The search covers 16 crystals that contain hydrogen. The goal is a density within 0.300 g/cm³ of 4.655 g/cm³, computed with PBE in VASP for one candidate after another. The mean atomic mass of each candidate is already known:

```
candidate        mean atomic mass (u)
Bi3H (P6_3/mmc)                156.99
TaHO2 (P-6m2)                   53.49
Cu3H (Pm-3n)                    47.91
Li3H2 (Cmc2_1)                   4.57
Ti4H3 (I-43m)                   27.78
MoH6 (I4/mmm)                   14.57
CaPtH2 (P6/mmm)                 59.29
Na4H (Pm-3m)                    18.59
Zr2H3 (P4/mmm)                  37.09
SnH5 (P-6m2)                    20.62
LiTmH4 (Pmn2_1)                 29.98
Ba3TaH9 (P-3m1)                 46.31
VH2 (fluorite)                  17.65
Sn3H (Im-3m)                    89.28
Be16H (P1)                       8.54
CaGaSiH (P3m1)                  34.72
```

In earlier results on crystals that contain hydrogen, the density was mostly higher for those with a higher mean atomic mass. This trend guides the choice.

1. The search starts with Ti4H3, which yields 4.268 g/cm³.
2. To raise the value, the next choice has a higher mean atomic mass: CaGaSiH, with 34.72 u, giving 3.341 g/cm³.
3. Contrary to what its mean atomic mass suggests, the value for CaGaSiH moved away from the target. Factors other than the mean atomic mass matter, and the search goes on. To raise the value, the next choice has a higher mean atomic mass: TaHO2, with 53.49 u, giving 8.590 g/cm³.
4. By a linear estimate, the target corresponds to a mean atomic mass of about 39.42 u. The next candidate is Zr2H3, nearest at 37.09 u, which gives 4.137 g/cm³.
5. A linear estimate from the last two results places the target near a mean atomic mass of 39.00 u. The closest candidate left is Ba3TaH9, at 46.31 u, which yields 4.744 g/cm³.

With this result, the crystal fits the target of 4.655 g/cm³, and no further candidates are needed. The search took five runs.